Question: which of 10 crystals that contain hafnium has a band gap of 1.3 eV, within 0.2 eV? The band gap is calculated with AM05 in SIESTA, one candidate at a time. All structures had been relaxed with PBE before these calculations.

Candidates and their known mean atomic mass:

| candidate | structure | mean atomic mass (u) |
|---|---|---|
| ZrHf2TiO8 | Pmm2 | 52.01 |
| Zr3HfO8 | P-4m2 | 48.35 |
| Y2ZrHfO7 | Cm | 50.87 |
| BaSrHfNbO6 | F-43m | 59.23 |
| Hf2S | P6_3/mmc | 129.68 |
| Hf3C2 | P6_3/mmc | 111.90 |
| HfN | rock salt | 96.25 |
| ZrHfGe2O8 | C2/m | 45.25 |
| ZrHf3O8 | P1 | 62.89 |
| BaSrHfNbO6 | P4_2/mmc | 59.23 |

Among crystals that contain hafnium, a higher mean atomic mass mostly goes with a smaller band gap, according to earlier results. The choice of the next candidate follows this trend.

The search begins with Hf3C2, for which the calculated band gap is 0.0 eV.

The result is too low. HfN, with a lower mean atomic mass of 96.25 u, follows and gives 0.0 eV.

Too low. Moving to a lower mean atomic mass, BaSrHfNbO6 (F-43m) (59.23 u) is calculated next and gives 0.0 eV.

The value is below the target. The next candidate, ZrHfGe2O8, has a lower mean atomic mass (45.25 u) and gives 1.2 eV.

This is within the tolerance of the target, so this crystal is the one sought.